This section looks for the biaxial strain in the (001) plane at which the density of SiO2 (rutile) comes to 4.31 g/cm³ (to within 0.01 g/cm³). The calculations use WC in GPAW. Runs are possible at -3, -2, -1 and 0 % and at no other settings.

A first calculation at 0 % yields 4.19 g/cm³. The current value is too low. It is known that stretching a crystal usually lowers its density, so the appropriate next step is −2 %, for which the value is 4.31 g/cm³. Since this is close enough to 4.31 g/cm³, the search ends at this point.